### Searching crystals that contain aluminium for a chosen band gap

Candidate by candidate, LDA calculations in ABINIT test 11 crystals that contain aluminium for a band gap within 0.1 eV of 0.4 eV.

Earlier work has calculated the mean nearest-neighbour distance for all candidates. The table lists them.

```
candidate      structure  mean nearest-neighbour distance (Å)
ScAlIn2N4           R-3m                                 2.18
Al2Ir             P4/mmm                                 2.52
AlIn2AsP2          I-4m2                                 2.46
TaAl3             P4/mmm                                 2.75
TaAlPt      half-Heusler                                 2.58
Al2NiCu              R3m                                 2.43
ScAl2Ga3N6          P31m                                 1.91
AlGa2As3            P3m1                                 2.43
ScAl2In3N6          P31m                                 1.96
Al2SbAs            P-4m2                                 2.51
YAlIn2N4            Cmmm                                 2.18
```

The search draws on a trend in earlier results for crystals that contain aluminium. Those with a larger mean nearest-neighbour distance mostly show a smaller band gap. TaAl3 goes first, with a band gap of 0.0 eV. Since the value lies below the target, we choose TaAlPt for its smaller mean nearest-neighbour distance, 2.58 Å. Its result is 0.5 eV. This is the crystal the search is after, found after two runs.